At which thickness of a hydrogen-capped film with (10-10) faces does the minimum direct gap of SiGe (wurtzite) reach 1.250 eV, within 0.020 eV? Calculations with optB88-vdW in CP2K answer this. Structures were relaxed beforehand with PBEsol. We can run at 6.8, 10.2, 13.6 and 16.9 Å and at no other setting.

The run at 13.6 Å comes first and gives 0.886 eV. Since the value is too low and one run leaves the direction open, we test 10.2 Å and get 1.002 eV.

The step helped but fell short. A run further on, at 6.8 Å, gives 1.238 eV. That matches 1.250 eV within tolerance, so the search stops here, after three runs.